**Li3Sb (Fm-3m): setting the volume per atom by varying the pressure**

The question is at which pressure the volume per atom of Li3Sb (Fm-3m) reaches 14.196 Å³, within 0.100 Å³. This is answered by calculations with PBEsol in Quantum ESPRESSO. It should be kept in mind that calculations are possible at 0, 3, 6 and 9 GPa and at no other settings.

A first calculation was made at 0 GPa, giving 17.085 Å³. The value so far is too high. Since pressure lowers the volume per atom, the next run uses 3 GPa, which gives 15.831 Å³. A straight line through the last two runs reaches the target at about 6.9 GPa. The nearest available setting is 6 GPa, which gives 14.909 Å³. A linear estimate from the last two runs puts the target at about 8.3 GPa. The closest setting available, 9 GPa, was used and gives 14.185 Å³. The target is reached at 9 GPa, where 14.185 Å³ is obtained. This took four runs.